At which biaxial strain in the (110) plane does the maximum atomic spin moment of MnGa4 (Im-3m) reach 0.265 μB, within 0.007 μB? Calculations with LDA in GPAW answer this. The available settings are -1, 0, +1 and +2 %, and no other values can be run.

The search begins with a run at 0 %, which gives 0.223 μB.
Since the result is too low and one point alone does not give a direction, a second run follows at −1 %. The result is 0.174 μB.
A linear estimate based on the last two runs gives about +0.9 %. Running at the nearest setting, +1 %, yields 0.266 μB.
Since this value lies within the tolerance, no further run is needed.